### Finding a crystal with a chosen change in volume per atom among antimony-doped crystals that contain silicon

SevenNet-0 calculations in SevenNet 0.13.0, one candidate at a time, are used to find which of 12 antimony-doped crystals that contain silicon has a change in volume per atom of 1.4 % to within 0.2 %. Earlier calculations give the distance to the site's neighbours of each candidate:

| candidate | crystal structure | defect | mean distance to neighbours (Å) |
|---|---|---|---|
| Ti3Ta2Si3 | Ama2 | Sb-doped, cell of 32 atoms | 2.858 |
| Zn2SiO4 | I-42d | Sb-doped, cell of 28 atoms | 2.246 |
| Hf3Si2 | P4/mbm | Sb-doped, cell of 30 atoms | 2.864 |
| SiGe | zinc blende | Sb-doped, cell of 32 atoms | 2.624 |
| WMoSi2Ge2 | Cmmm | Sb-doped, cell of 36 atoms | 2.759 |
| SiGe5 | Imm2 | Sb-doped, +1% biaxial strain in the (001) plane, cell of 30 atoms | 2.618 |
| Si7C | R3 | Sb-doped, cell of 32 atoms | 2.205 |
| Si3N4 | P6_3/m | Sb-doped, cell of 28 atoms | 1.992 |
| Si7Ge | P-43m | Sb-doped, cell of 32 atoms | 2.574 |
| Ca2Mg3Si | R-3m | Sb-doped, cell of 24 atoms | 3.068 |
| Mg2SiO4 | spinel | Sb-doped, cell of 28 atoms | 2.003 |
| Ca2SiO4 | I4/mmm | Sb-doped, cell of 35 atoms | 1.998 |

For antimony-doped crystals that contain silicon, earlier results link distance to the site's neighbours and change in volume per atom: where the distance to the site's neighbours is larger, the change in volume per atom is mostly smaller. This sets the order of the search.

1. First candidate: Sb-doped Hf3Si2, change in volume per atom 1.8 %.
2. Too high. Sb-doped Ca2Mg3Si, whose distance to the site's neighbours is 3.068 Å, is larger in distance to the site's neighbours and gives 1.3 %.

That is within the tolerance around the target of 1.4 %, so this crystal is the answer. The search took two runs.